### Biaxial strain in the (001) plane and the mean nearest-neighbour distance of Cu5AgSb2 (Amm2)

We seek the biaxial strain in the (001) plane at which Cu5AgSb2 (Amm2) has a mean nearest-neighbour distance of 2.6238 Å, within 0.0020 Å. The answer comes from PBE calculations in VASP. We can compute results at -2, -1, 0, +1 and +2 %, and at no other setting.

At 0 %, the first run yields 2.6153 Å.

A value that is too low calls for a change of setting. Since stretching a crystal usually moves its atoms apart, the change went toward +1 %. This gave 2.6229 Å.

The result lies within the tolerance. No further runs are needed.